## Finding the biaxial strain in the (0001) plane at which GaIn3Se2S2 (P3m1) reaches a target band gap

The band gap of GaIn3Se2S2 (P3m1) is to be brought to 0.927 eV, within 0.030 eV, by choosing the biaxial strain in the (0001) plane. The calculations use GPAW with local orbitals with PBE+D3(BJ). Calculations can be done at -3, -2, -1 and 0 % and at no other setting.

At 0 %, the first run gives 0.576 eV.

A value that is too low at the outermost setting leaves a single direction open. The search therefore continues with -1 % and obtains 0.760 eV.

A linear estimate from the last two runs puts the target at about -1.9 %. The nearest available setting, -2 %, gives 0.943 eV.

With this value the target of 0.927 eV is met, and no further run is needed.

Every run described above is included in the table below, which keeps the order in which the runs were made.

| strain (%) | band gap (eV) |
|---|---|
| 0 | 0.576 |
| -1 | 0.760 |
| -2 | 0.943 |